Among 13 crystals of space group R-3m, we look for one with an elastic constant C33 of 439 GPa ± 20 GPa. Candidates are calculated one by one with PBEsol in the unnamed code. Table: volume per atom for each candidate, from earlier calculations.

```
candidate   volume per atom (Å³)
Sc4AlN5                    10.58
MoGeO2                     11.68
GaInSb2                    25.26
Ge5SnN8                    10.51
Zn2InN                     14.73
Sn2TeS3                    25.50
Cs3K2AgSb2                 40.05
Sc4InN5                    11.43
ZrSn3Se8                   26.17
TaNb3C4                    11.00
Mg2Ni3N                    11.39
Ti2Co3Pt3                  13.18
Sc4GaN5                    10.79
```

Since earlier results for crystals of space group R-3m mostly pair a larger volume per atom with a lower elastic constant C33, the search is guided by the volume per atom.

ZrSn3Se8 is calculated first and gives 57 GPa. The result is below the target. A smaller volume per atom is needed, so Ge5SnN8 (10.51 Å³) comes next and gives 467 GPa. Linear estimate from the last two results: volume per atom about 11.58 Å³. The nearest remaining candidate, MoGeO2 at 11.68 Å³, gives 409 GPa. The value falls short of the target, so the choice moves to a smaller volume per atom. Sc4AlN5 (10.58 Å³) gives 466 GPa. The value exceeds the target, so the choice moves to a larger volume per atom. Sc4InN5 (11.43 Å³) gives 407 GPa. To raise the result, the next crystal has a smaller volume per atom: Sc4GaN5, 10.79 Å³, giving 435 GPa. This matches the target of 439 GPa, so this crystal is the one sought. The search ends after six runs.